**Shear strain between [100] and [001] required for a target minimum direct gap in Ba4Sn5PbO15 (P4/mmm)**

For Ba4Sn5PbO15 (P4/mmm), the shear strain between [100] and [001] is varied until the minimum direct gap is within 0.01 eV of 2.10 eV. The runs use r2SCAN in VASP 6.6.1. Results can be obtained for 0, +2.25, +4.5 and +6.75 %, and for no setting in between or beyond.

A first run at 0 % yields 2.22 eV. The first run used the setting at one end of the range. Its value was too high. Only settings on one side are left, so +4.5 % is next. It gives 2.10 eV. With this result the target of 2.10 eV is met within the tolerance, after two runs in total.